Search among single layers for a crystal with a specified electron affinity

From 11 single layers, a crystal with an electron affinity of 4.167 eV, within 0.050 eV, was sought. Each candidate was calculated individually with PBEsol in VASP.

Earlier calculations had given the band gap of every candidate. These values are collected in the following table.

```
candidate,band gap (eV)
PtS2,1.785
In2Sb2Te3S3,0.216
Zr2HfS6,1.035
B2AsN,1.141
ZnSiBr6,2.422
In2Se5,1.188
Sb2PICl2,0.956
MgNiBr3Cl,0.806
ZrHf2PtS8,0.825
SnPHO3,4.041
PbBi2Se4,0.846
```

Among single layers, earlier results showed that the electron affinity was mostly smaller where the band gap was larger, and candidates were chosen accordingly.

For Zr2HfS6, the first crystal calculated, the result was 5.304 eV. As the last result was too high, the search moved to a larger band gap and took ZnSiBr6 (2.422 eV), giving 4.322 eV. Since the value exceeded the target, the next candidate had a larger band gap. This was SnPHO3 (4.041 eV), which gave 2.026 eV. No further candidate was calculated. Taken together, the results and the search rule indicated band gap between 2.422 eV and 4.041 eV for the wanted crystal, yet no untried candidate had a value there. Of all the results, that of ZnSiBr6 came closest, with 4.322 eV.